**The strain along [010] under uniaxial stress that gives FeB (Pnma) a chosen uniaxial stress**

This entry finds the strain along [010] under uniaxial stress at which the uniaxial stress of FeB (Pnma) reaches 6.36 GPa, within 0.60 GPa. Calculations with MACE-MPA-0 in MACE supply each value. Runs are possible at -2.4, -1.2, +1.2 and +2.4 % only.

The first run, at +1.2 %, gives 3.09 GPa. So far the result is too low, and more stretching needs more tensile stress. The next run therefore uses +2.4 % and yields 6.06 GPa. The run at +2.4 % meets the target of 6.36 GPa with 6.06 GPa, after two runs in all.